Finding the pressure that gives ScZrNi3Ru3 (P-4m2) a chosen density

My aim was to find the pressure for which the density of ScZrNi3Ru3 (P-4m2) comes to 9.922 g/cm³ with an accuracy of 0.010 g/cm³. I did this with LDA in SIESTA. I could only run the calculations at 0, 2.5, 5 and 7.5 GPa.

I began with a run at 0 GPa, which gave 9.632 g/cm³.
The value so far was too low. Since pressure raises the density, I moved to 2.5 GPa, which gave 9.727 g/cm³.
A straight line through the last two runs reaches the target at about 7.6 GPa. The nearest setting I could use was 7.5 GPa, and it gave 9.923 g/cm³.
The result is within the tolerance, which ended the search after three runs.

The table below lists all of my runs in the order I made them.

```
pressure (GPa)  density (g/cm³)
0                         9.632
2.5                       9.727
7.5                       9.923
```